## Setting the volume per atom of LuYO3 (P-3m1) through the biaxial strain in the (0001) plane

For LuYO3 (P-3m1), find the biaxial strain in the (0001) plane that gives a volume per atom of 13.14 Å³, within 0.01 Å³. Method PET-MAD-S 1.6, program UPET 0.3.1. The settings are limited to -0.5, 0, +0.5 and +1 %.

At 0 % the result is 13.10 Å³.

So far the value is too low. It is known that stretching a crystal usually gives it more volume, so the next run uses +1 % and gives 13.24 Å³.

A straight line through the last two runs reaches the target near +0.29 %. The nearest available setting is +0.5 %, which gives 13.17 Å³.

0 % and +0.5 % are neighbouring settings, and the target of 13.14 Å³ falls between their results, yet neither result is within tolerance. The search ends without a match. The closest result is 13.17 Å³, for +0.5 %. Linear interpolation puts the target at about +0.29 %.